## Solving for the share of Zr replaced by Ru at which ZrO2 (P2_1/c) reaches a target gap between filled and empty levels

At which share of Zr replaced by Ru does the gap between filled and empty levels of ZrO2 (P2_1/c) come to 0.74 eV, within 0.08 eV? We answer this with r2SCAN calculations in the unnamed plane-wave code. Only the following settings can be computed: 0, 6.25, 12.5 and 25 %.

A run at 0 % comes first. It returns 4.15 eV. An extreme setting was tried first. The value there is too high. Only one direction is left open. Setting 12.5 % is run next. It yields 0.55 eV. The runs at 0 % and 12.5 % lie on either side of the target. A run at 6.25 %, between them, follows. It returns 0.74 eV. This is close enough. The search is complete after three runs.